The biaxial strain in the (001) plane at which ZrHfN2 (Pmmn) has an in-plane stress of -13.0 GPa (tolerance 1.0 GPa) is determined from a series of PBEsol calculations with Quantum ESPRESSO. Calculations are available only at -2, -1, +1 and +2 %.

An initial calculation at +2 % gives 10.9 GPa.

The result is too high. The next setting, -1 %, was taken on the side indicated by the fact that more stretching needs more tensile stress. It gave -6.2 GPa.

The straight line through the previous two results meets the target at roughly -2.2 %, so the next run is at -2 %, the closest setting available. It gives -13.0 GPa.

This meets the target within the tolerance. No further runs were made.

The following table lists all runs, ordered by time of execution.

| strain (%) | in-plane stress (GPa) |
|---|---|
| 2 | 10.9 |
| -1 | -6.2 |
| -2 | -13.0 |